Which pressure brings the lattice parameter a of Ge2Sb2Te5 (P-3m1) to 4.1492 Å, give or take 0.0040 Å? Runs with LDA in CP2K 2026.2 settle it. The available runs cover 0, 1, 2, 3 and 4 GPa and nothing in between.

At 0 GPa, the first calculation yields 4.2167 Å.

The value so far is too high. Since pressure usually shortens the lattice parameters, the next setting to try is 2 GPa, which gives 4.1708 Å.

A linear estimate based on the last two runs lands at about 2.9 GPa, so the next run uses 3 GPa, the nearest available setting. It gives 4.1498 Å.

This result falls inside the tolerance, and the search stops here.